We want to find, among 10 crystals that contain lead, one with a formation energy of -2.218 eV/atom (within 0.090 eV/atom). Each candidate is calculated in turn using PBEsol in GPAW. Here is the mean nearest-neighbour distance for each candidate, taken from earlier calculations:

<table>
<tr><th>candidate</th><th>mean nearest-neighbour distance (Å)</th></tr>
<tr><td>NaAlPb (P4/nmm)</td><td>3.02</td></tr>
<tr><td>Ti2SnPbO6 (I4mm)</td><td>1.97</td></tr>
<tr><td>Ge3PbTe4 (Pm-3m)</td><td>3.03</td></tr>
<tr><td>Fe6Si3SnPb2 (P3m1)</td><td>2.42</td></tr>
<tr><td>V2SnPbH2 (Pmm2)</td><td>2.18</td></tr>
<tr><td>BePbSeS (P3m1)</td><td>2.32</td></tr>
<tr><td>TaAlPb2O6 (P4/mmm)</td><td>2.08</td></tr>
<tr><td>Rb2PbO3 (Cmcm)</td><td>2.31</td></tr>
<tr><td>TiAl2PbO6 (P4/mmm)</td><td>1.97</td></tr>
<tr><td>NaPbAs (P4/nmm)</td><td>2.93</td></tr>
</table>

Among crystals that contain lead, the earlier results show a trend: a larger mean nearest-neighbour distance mostly comes with a higher formation energy. This tells us where to look.

Starting with V2SnPbH2, the calculated formation energy is 0.053 eV/atom. Since the result is too high, I moved to a crystal with a smaller mean nearest-neighbour distance, namely Ti2SnPbO6 (1.97 Å), which gives -2.354 eV/atom. Too low, so the next choice is TaAlPb2O6, whose mean nearest-neighbour distance is larger at 2.08 Å. The result is -2.246 eV/atom. With this result the crystal counts as a match for -2.218 eV/atom, and no further candidates need to be checked.